Which of 8 crystals of space group P2_1 has a band gap within 0.03 eV of 0.21 eV? Candidates are calculated one by one with LDA in GPAW 26.7.0. Geometries come from a prior relaxation with rev-vdW-DF2. Known values of mean atomic mass for all candidates are listed here.

| candidate | mean atomic mass (u) |
|---|---|
| GaAsP2Te6 | 97.2 |
| PdPtTeSe3 | 111.0 |
| Pd2Se3S | 80.3 |
| GaAsP2S6 | 39.9 |
| Ge4Se3S | 69.9 |
| PdPtSe3S | 95.1 |
| GaAsP2Se6 | 68.0 |
| GeSn3O4 | 61.6 |

The candidates are crystals of space group P2_1. For such crystals of space group P2_1, earlier results link a higher mean atomic mass with a smaller band gap in most cases. The choice relies on this link.

Starting with GaAsP2S6, the result is 0.81 eV.

To bring the value down, GaAsP2Se6 is calculated next, with a higher mean atomic mass of 68.0 u. It yields 0.54 eV.

Fitting a straight line to the last two points gives a target mean atomic mass near 102.3 u. GaAsP2Te6, with 97.2 u, is the nearest candidate left and gives 0.17 eV.

Joining the two most recent results by a straight line indicates a mean atomic mass of about 94.0 u. Among those left, PdPtSe3S (95.1 u) lies nearest and gives 0.19 eV.

This is within the tolerance. The search ends after four runs with this crystal.